The aim is to find the biaxial strain in the (001) plane at which the volume per atom of MnZnCdS3 (Imm2) equals 21.77 Å³ to within 0.02 Å³. Calculations were performed with PET-OMat-S+D3(BJ) in UPET. Calculations are available only at -1.5, -0.75, 0, +0.75 and +1.5 %.

A first run was made at −1.5 %. It gives 21.57 Å³. The result is too low. The side of the next step is fixed by the fact that stretching a crystal usually gives it more volume, and the run at 0 % gave 21.77 Å³. This value lies within the tolerance of the target, and the search stops here.